# Finding the thickness of a film with (111) faces that gives Al3Co (Cu3Au type) a chosen surface energy

In this search, the setting that changes is the thickness of a film with (111) faces, and the goal is a surface energy of 1.07 J/m² for Al3Co (Cu3Au type), within 0.01 J/m². All runs use LDA in GPAW. Only the following settings can be computed: 4.3, 6.5, 8.6 and 10.8 Å.

We begin at 10.8 Å, which gives 0.99 J/m². The first run already used a setting at one end of the available range, and its result came out too low. That leaves only settings on one side to try, so the next run uses 6.5 Å. It gives 1.07 J/m². That result lies within the tolerance, and the search ends here, after two runs.